Which share of P replaced by As yields the wanted lattice parameter a in AlP (zinc blende)

The goal is the share of P replaced by As at which AlP (zinc blende) has a lattice parameter a of 5.504 Å, to within 0.010 Å. Each run uses LDA in GPAW. The available settings are 0, 25, 50, 75 and 100 %. No others can be computed.

Start at 25 %. This gives 5.485 Å. The result lies below the target. Which way to move is not yet clear, so a second run follows at 0 %. It gives 5.437 Å.

The last step went the wrong way. So we try 50 %, on the other side, and get 5.535 Å. No available setting works. The results for 25 % and 50 % straddle the target of 5.504 Å, yet neither is within the tolerance. We report 25 %, which gives 5.485 Å. A linear estimate places the target at about 34 %.